## Setting the mean nearest-neighbour distance of NiRuSi2 (P2_1) by varying the strain along [001] under uniaxial stress

Sought: the strain along [001] under uniaxial stress that brings the mean nearest-neighbour distance of NiRuSi2 (P2_1) to 2.3402 Å, within 0.0007 Å. Each run uses MACE-MPA-0+D3(BJ) in MACE 0.3.16. The choice is limited to -1.6, -0.8, 0, +0.8 and +1.6 %, since calculations are possible at these settings and at no others.

A first run at 0 % yields 2.3416 Å. It is known that stretching a crystal usually moves its atoms apart. Because the current value is too high, the next run used -0.8 % and obtained 2.3383 Å. Between the adjacent settings -0.8 % and 0 % the result crosses 2.3402 Å, but neither lands within the tolerance, so no available setting fits. The nearest result is 2.3416 Å, from 0 %. A straight line through both results meets the target at roughly -0.34 %.